The aim is to identify, among 11 crystals that contain scandium, one with a maximum zone-centre phonon frequency without LO shift of 699 cm⁻¹ within 5 cm⁻¹, and to this end the candidates are calculated one at a time with SevenNet-l3i5+D3(BJ) in SevenNet 0.13.0.

For each of the candidates, the mean nearest-neighbour distance is known from previous calculations, as summarised in the table that follows.

```
candidate              mean nearest-neighbour distance (Å)
Sc3AlIn2N6 (Cm)                                      2.168
Sc5AlN6 (P2/m)                                       2.180
ScPdSb (half-Heusler)                                2.725
Sc4InN5 (R-3m)                                       2.251
Sc3Zn2AlO8 (R-3m)                                    1.995
LuScBr2O2 (P4mm)                                     2.432
ScAuO2 (R-3m)                                        2.080
Sc2ZrPbO6 (R32)                                      2.068
ScTaO4 (I-4m2)                                       2.001
YSc2AlO6 (R32)                                       1.944
ScInN2 (C2/m)                                        2.276
```

Among crystals that contain scandium, a larger mean nearest-neighbour distance has mostly gone together with a lower maximum zone-centre phonon frequency without LO shift in earlier results, which provides a guide for the search.

For the first candidate, Sc3Zn2AlO8, the result is 633 cm⁻¹. Since this is too low, a crystal with a smaller mean nearest-neighbour distance is taken next: YSc2AlO6, with a mean nearest-neighbour distance of 1.944 Å, which gives 697 cm⁻¹. This is accordingly the crystal that the search set out to find.